# Exercise: screening crystals of space group Pm by formation energy

Problem: among 9 crystals of space group Pm, find one with a formation energy within 0.070 eV/atom of -0.457 eV/atom. Method: PBEsol, in Quantum ESPRESSO, calculating one candidate after another.

For each candidate, the mean nearest-neighbour distance is available from earlier calculations, as listed here.

| candidate | mean nearest-neighbour distance (Å) |
|---|---|
| GaInSbP | 2.503 |
| Ca4BrClF6 | 2.355 |
| VPtSiGe | 2.460 |
| Si2GeSnO8 | 1.832 |
| Ti4Nb2C3N3 | 2.134 |
| NiPdPt2Si4 | 2.374 |
| NbIr2WO8 | 1.961 |
| HfTiRu2N2 | 2.061 |
| Ti3CoNi2Si2Ge | 2.398 |

We can be guided by a trend seen before in crystals of space group Pm: those with a larger mean nearest-neighbour distance mostly have a higher formation energy.

Starting with GaInSbP, we find a formation energy of -0.133 eV/atom. We are above the target, so we move to VPtSiGe, with a smaller mean nearest-neighbour distance of 2.460 Å. Its result is -0.437 eV/atom. After two runs, VPtSiGe reaches -0.437 eV/atom, which meets the target.